We search 10 films with (100) faces for a work function of 4.2 eV, within 0.1 eV, calculating one candidate at a time with PBE in GPAW. For each candidate, the mean nearest-neighbour distance is already known from previous calculations:

```
candidate        crystal structure    film  mean nearest-neighbour distance (Å)
Nb2AsP(100)                   Imm2  10.2 Å                                2.505
AuRhPb4(100)                  I422  14.2 Å                                2.889
PdPtSi2(100)                Pmn2_1   3.5 Å                                2.436
LaCu2Ge2(100)               I4/mmm   6.4 Å                                2.595
SrAl4(100)                  I4/mmm   6.7 Å                                2.830
SrSc2HfGe2(100)               I4mm   6.3 Å                                2.877
AlCu(100)                     C2/m  17.3 Å                                2.582
PtGe(100)                     Pnma   8.7 Å                                2.503
Ni2SiGe(100)                Pmn2_1   8.5 Å                                2.295
Ti3Ta2NbC6(100)               C2/m   4.7 Å                                2.147
```

Among films with (100) faces, a larger mean nearest-neighbour distance has mostly gone with a smaller work function in earlier results, and the search uses this.

For Nb2AsP(100), calculated first, the result is 4.6 eV. The result is above the target. We turn to LaCu2Ge2(100), whose mean nearest-neighbour distance is larger at 2.595 Å, and obtain 3.9 eV. A straight line through the last two results puts the target at a mean nearest-neighbour distance of about 2.556 Å. Of the remaining candidates, AlCu(100) comes nearest, with 2.582 Å, and it gives 4.4 eV. No crystal meeting the condition was found in three runs. Taken together with the guiding rule, the results narrow the wanted mean nearest-neighbour distance to the interval between 2.582 Å and 2.595 Å. The untried candidates all lie outside it, so the search ends. The closest value obtained was 4.4 eV, for AlCu(100).